## Searching among crystals that contain zirconium for a crystal with a prescribed minimum direct gap

The aim of this numerical experiment is to find, among 12 crystals that contain zirconium, one whose minimum direct gap is 2.45 eV within 0.07 eV. The minimum direct gap is calculated with WC in FLEUR MaX-R8.1, one candidate at a time. As a preliminary step, the crystal structures had been relaxed with LDA, and these structures were then used unchanged. For every candidate the mean atomic mass is known in advance, and it is given in the table below.

\begin{tabular}{lrr}
\hline
candidate & structure & mean atomic mass (u) \\
\hline
ZrHfO4 & Pmmn & 55.62 \\
SrZrO3 & Amm2 & 45.37 \\
SrCaZr2O6 & Imm2 & 40.61 \\
ZrTiO4 & Cmmm & 33.85 \\
BaZrO3 & cubic perovskite & 55.31 \\
ZrGeO3 & Amm2 & 42.37 \\
ZrGeO4 & Pmmn & 37.98 \\
ZrO2 & P2\_1/c & 41.07 \\
ZrTiO4 & I-4m2 & 33.85 \\
Ba2ZrTiO6 & Fm-3m & 50.97 \\
ZrHfO4 & P-4m2 & 55.62 \\
MgZrO3 & Amm2 & 32.71 \\
\hline
\end{tabular}

Among crystals that contain zirconium, a higher mean atomic mass has in earlier results mostly gone together with a larger minimum direct gap. The search uses this to decide which candidate to try. As the first candidate we take ZrGeO3. Its minimum direct gap comes out at 2.95 eV. Since the result lies above the target, we turn to a crystal with a lower mean atomic mass, namely SrCaZr2O6 at 40.61 u. It gives 3.75 eV. Against the expectation, the value for SrCaZr2O6 lies further from the target, which shows that the mean atomic mass does not determine the outcome by itself. We proceed with the search. To bring the value down toward the target, a crystal with a lower mean atomic mass is chosen next: MgZrO3, at 32.71 u, which gives 2.42 eV. This crystal thus meets the target within the tolerance, which concludes the search after three runs.